At which strain along [110] under uniaxial stress does the density of GaAs (zinc blende) reach 5.015 g/cm³, within 0.006 g/cm³? Calculations with PBE in VASP 6.6.1 answer this. Results can be obtained at 0, +1, +2 and +3 % only.

At 0 %, the first calculation gives 5.060 g/cm³.

So far the value is too high. It is known that stretching a crystal usually lowers its density. This points to +1 % as the next setting. The result is 5.032 g/cm³.

The linear estimate from the last two runs is about +1.6 %. The next run uses the nearest available setting, +2 %, and gives 5.003 g/cm³.

Neither +1 % nor +2 % gives a result within the tolerance. They are neighbours, and 5.015 g/cm³ lies between their results. The nearest is +2 %, with 5.003 g/cm³. A straight line between the two reaches the target at about +1.6 %.